Runs with PBE in GPAW were made to find the pressure at which Zr (hcp) had a lattice parameter c of 5.107 Å, within 0.003 Å. The set of settings at which runs could be made was restricted to 0, 1.5, 3 and 4.5 GPa.

At 0 GPa, the first run gave 5.168 Å. The current value was too high, and pressure usually shortens the lattice parameters. Accordingly, 3 GPa was chosen as the next setting. Its run gave 5.125 Å. Following a straight line through the last two points, the target was expected at about 4.3 GPa. The next run, at 4.5 GPa, gave 5.106 Å. This met the tolerance, and no further runs were needed. In total, three runs were made.